Here the search runs over 12 crystals that contain cadmium. The aim is a maximum zone-centre phonon frequency without LO shift of 448.55 cm⁻¹, within 20.00 cm⁻¹, and each candidate is calculated separately with HSE06 in the unnamed plane-wave code.

Previous calculations provide the mean nearest-neighbour distance for all candidates. They are shown in the table that follows.

| candidate | mean nearest-neighbour distance (Å) |
|---|---|
| CdO (rock salt) | 2.353 |
| Cd2Pt (antifluorite) | 2.775 |
| SrCd3O4 (Pm-3m) | 2.410 |
| ZnCdO2 (P4/mmm) | 2.258 |
| HfCdN2 (P3m1) | 2.178 |
| Y3CdN (Pm-3m) | 2.612 |
| AlCd2AgSe4 (I-42m) | 2.500 |
| BeCdSi2As4 (I-4) | 2.356 |
| CdWN2 (P6_3/mmc) | 2.188 |
| CdTe (wurtzite) | 2.842 |
| CdAgAuSiS4 (I-4) | 2.294 |
| Cd2SiO4 (I4/mmm) | 1.923 |

Earlier results for crystals that contain cadmium show that those with a larger mean nearest-neighbour distance mostly have a lower maximum zone-centre phonon frequency without LO shift. This guides the choice of the next candidate.

For CdWN2, the first candidate, the calculation gives a maximum zone-centre phonon frequency without LO shift of 718.77 cm⁻¹. This is too high, so the next candidate should have a larger mean nearest-neighbour distance: AlCd2AgSe4, with a mean nearest-neighbour distance of 2.500 Å. It gives 348.61 cm⁻¹. A straight line through the last two results puts the target at a mean nearest-neighbour distance of about 2.416 Å. Of the remaining candidates, SrCd3O4 comes nearest, at 2.410 Å, and it gives 444.32 cm⁻¹. At 444.32 cm⁻¹, SrCd3O4 meets the target of 448.55 cm⁻¹, so the search is complete.